Finding the biaxial strain in the (001) plane that gives HfSiC2 (P-4m2) a target density

For HfSiC2 (P-4m2), the density should come to 7.090 g/cm³, within 0.010 g/cm³. Calculations with LAK in VASP determine the biaxial strain in the (001) plane needed. Calculations are available only at the following settings: -0.75, 0, +0.75 and +1.5 %.

The first run, at 0 %, gives 7.216 g/cm³.

So far the result is too high. It is known that stretching a crystal usually lowers its density. The search therefore continues with +0.75 % and obtains 7.153 g/cm³.

A straight line through the last two runs reaches the target at about +1.50 %. The nearest available setting is +1.5 %, which gives 7.092 g/cm³.

The search is complete, since the result now meets the target of 7.090 g/cm³ within the tolerance. It used three runs.

Each run mentioned so far appears in the table below, listed in the order of calculation.

| strain (%) | density (g/cm³) |
|---|---|
| 0 | 7.216 |
| 0.75 | 7.153 |
| 1.5 | 7.092 |